# Biaxial strain in the (001) plane as a control on the band gap of SnO (P4/nmm)

We search for the biaxial strain in the (001) plane that brings the band gap of SnO (P4/nmm) to 0.19 eV, with a tolerance of 0.03 eV. Each run uses PBE+D3(BJ) in the unnamed plane-wave code. The calculations can be set up for the following settings and no others: 0, +1.2, +2.4 and +3.6 %.

The first run, at 0 %, gives 0.00 eV. The first result, taken at an end of the range, was too low. This leaves only one direction open. Running with +2.4 % gives 0.36 eV.

Fitting a straight line to the last two results puts the target near +1.3 %. The run at +1.2 %, the nearest setting, gives 0.18 eV. This falls within the tolerance. The search is complete after three runs.

Below, the runs described above are listed in the order they were made.

| strain (%) | band gap (eV) |
|---|---|
| 0 | 0.00 |
| 2.4 | 0.36 |
| 1.2 | 0.18 |